# Crystals that contain selenium: search for a set density

The target was a density of 4.7 g/cm³, within 0.1 g/cm³, among 9 crystals that contain selenium. Each candidate was calculated separately with r2SCAN in GPAW 26.7.0.

The mean atomic mass was already known for every candidate, as listed below.

| candidate | structure | mean atomic mass (u) |
|---|---|---|
| Sn6Te2Se3S | C2/m | 103.0 |
| Hg5SeS4 | Cm | 121.0 |
| Sn4Te2SeS | Pm | 105.1 |
| Au2Se | Pn-3m | 157.6 |
| Zn3Te2Se | I-4m2 | 88.4 |
| PtSe | rock salt | 137.0 |
| TlAgSe2 | I-4m2 | 117.5 |
| TeSe | P4/mmm | 103.3 |
| MgCdSe2 | P-6m2 | 73.7 |

In earlier results for crystals that contain selenium, those with a higher mean atomic mass had mostly shown a higher density. The candidates were selected on this basis.

1. First, Au2Se was calculated, giving 9.2 g/cm³.
2. A result that high called for a lower mean atomic mass. The next candidate, Sn4Te2SeS, with a mean atomic mass of 105.1 u, gave 5.8 g/cm³.
3. Following a straight line through the two latest results, the target lay at a mean atomic mass of about 88.1 u. Zn3Te2Se, at 88.4 u, was the nearest of those left and gave 5.6 g/cm³.
4. The result exceeded the target, and MgCdSe2, whose mean atomic mass was 73.7 u, was chosen for its lower mean atomic mass. It gave 4.7 g/cm³.

This crystal met the tolerance, and the search stopped after four runs.